## Crystals of space group C2/m and their bulk moduli: finding the one we needed

The search ran over 12 crystals of space group C2/m, looking for a bulk modulus of 152 GPa within 8 GPa. Candidates were calculated one after another with PET-OMat-S in UPET. Earlier calculations had already given us the mean nearest-neighbour distance of all the candidates. They are listed here.

| candidate | mean nearest-neighbour distance (Å) |
|---|---|
| Ta3Nb2C5 | 2.228 |
| Ti4CN3 | 2.126 |
| HfIrRu2O8 | 1.988 |
| HfNbAl6 | 2.740 |
| Hf4CN3 | 2.267 |
| FeNi7 | 2.480 |
| SnPb5Se3S3 | 3.007 |
| Ag2SnPbS4 | 2.716 |
| Fe3NiPt2 | 2.622 |
| Sc7InN8 | 2.240 |
| Mn2CoIr | 2.481 |
| Ta2NbAl9 | 2.728 |

Among crystals of space group C2/m, earlier results showed a larger mean nearest-neighbour distance mostly going with a lower bulk modulus, and that guided which candidate we picked.

Our first calculation was for Ag2SnPbS4 and gave a bulk modulus of 59 GPa.

That was too low, so the next crystal had a smaller mean nearest-neighbour distance. It was Hf4CN3, with 2.267 Å, and it gave 250 GPa.

The linear estimate from the last two results gave a mean nearest-neighbour distance of about 2.497 Å for the target. Nearest among the rest was Mn2CoIr, at 2.481 Å, with a result of 124 GPa.

We drew a straight line through the last two points, which hit the target at a mean nearest-neighbour distance of about 2.433 Å. The closest remaining candidate was FeNi7 (2.480 Å), and it came out at 183 GPa.

So this is where the search ended. From the results so far and the rule we followed, the crystal we wanted should have had a mean nearest-neighbour distance between 2.480 Å and 2.481 Å, but none of the untried candidates fell in that range. The closest we got was Mn2CoIr, at 124 GPa, and that was after four runs.